Calculations with r2SCAN+rVV10 in the unnamed code are performed on one candidate at a time to find which of 10 crystals of space group C2/m that contain oxygen has a band gap of 1.351 eV, within 0.100 eV. Prior to these calculations, the structures were relaxed with r2SCAN. Known values of the mean atomic mass for the candidates are collected in the following table.

| candidate | mean atomic mass (u) |
|---|---|
| Bi4PIO4 | 105.78 |
| In4PIO4 | 68.11 |
| Mg4NiO5 | 23.59 |
| NbGaO4 | 37.77 |
| AlIn2Cu3O6 | 45.27 |
| Na2CoSnO4 | 35.95 |
| Y4PIO4 | 57.75 |
| LuNbO4 | 55.31 |
| Sr2NiTeO6 | 45.75 |
| ScIn2Cu3O6 | 46.77 |

Earlier results for crystals of space group C2/m that contain oxygen show that those with a higher mean atomic mass mostly have a smaller band gap. This trend was used to guide the choice of candidates.

The first candidate is In4PIO4, for which a band gap of 0.000 eV is obtained. To raise the result, a crystal with a lower mean atomic mass is selected: Sr2NiTeO6 (45.75 u). Its calculation yields 1.536 eV. A straight-line estimate through the latest two results gives a mean atomic mass of about 48.44 u. Of the candidates not yet calculated, ScIn2Cu3O6 lies nearest, at 46.77 u, and yields 1.370 eV. This crystal meets the target within the tolerance and is thus the one being looked for.